The density of crystals that contain tantalum and the selection of a candidate

Among 12 crystals that contain tantalum, one was sought whose density came to 11.1 g/cm³, to within 0.3 g/cm³. The candidates were calculated one by one with PBE, using CP2K. The table below lists the mean atomic mass of the candidates, which was known before the search began.

| candidate | mean atomic mass (u) |
|---|---|
| TaSiGe (P3_212) | 94 |
| TaNO (P2_1/c) | 70 |
| Ba3Hf2TaO9 (P4/mmm) | 73 |
| LaTaO4 (Cmc2_1) | 64 |
| TaSi2 (P6_222) | 79 |
| TaVO5 (Pmm2) | 45 |
| Ta4VC5 (C2/m) | 83 |
| TaMo3C4 (Pm-3m) | 65 |
| ZrTa4WC6 (P3m1) | 89 |
| Ba2TaSbO6 (P4/mmm) | 67 |
| TaVS8 (P422) | 49 |
| TaCrCN (R3m) | 65 |

Earlier results for crystals that contain tantalum had shown that those with a higher mean atomic mass mostly had a higher density, and this guided the choice.

A first calculation, for TaMo3C4, gave a density of 10.1 g/cm³. The value lay below the target. The next candidate therefore had a higher mean atomic mass: TaNO, with 70 u, which gave 10.9 g/cm³. This crystal was therefore the one sought, and the search ended after two runs.